Among 12 crystals that contain scandium, which one reaches a density of 2.892 g/cm³, within 0.100 g/cm³? Candidates are calculated one by one with PBEsol in VASP 6.6.1.

Already known for every crystal is the mean atomic mass, given in the table below.

| candidate | structure | mean atomic mass (u) |
|---|---|---|
| GdScO3 | Pnma | 50.0 |
| Sc3Al | P4/mmm | 40.5 |
| KScS2 | P4/mmm | 37.0 |
| ScAl3N4 | Cmc2_1 | 22.7 |
| ScTlBr4 | P4/mmm | 94.8 |
| ScPbBr5 | P4/mmm | 93.1 |
| ScAgTe2 | R-3m | 102.0 |
| ScNb | WC type | 68.9 |
| ScAs | rock salt | 59.9 |
| Sc3Al | Cu3Au type | 40.5 |
| YSc | WC type | 66.9 |
| Li4ScIn2 | R3m | 43.2 |

For crystals that contain scandium, earlier results suggest that a higher mean atomic mass usually comes with a higher density, so the choice follows that trend.

1. For ScPbBr5, the first candidate, the calculation gives 5.801 g/cm³.
2. Too high. Moving to a lower mean atomic mass, the next candidate is Sc3Al (P4/mmm) at 40.5 u, giving 3.210 g/cm³.
3. Drawing a straight line through the last two points, the target sits near a mean atomic mass of 34.0 u. The closest remaining candidate is KScS2 at 37.0 u, which gives 2.856 g/cm³.

This crystal matches 2.892 g/cm³ within tolerance, which ends the search.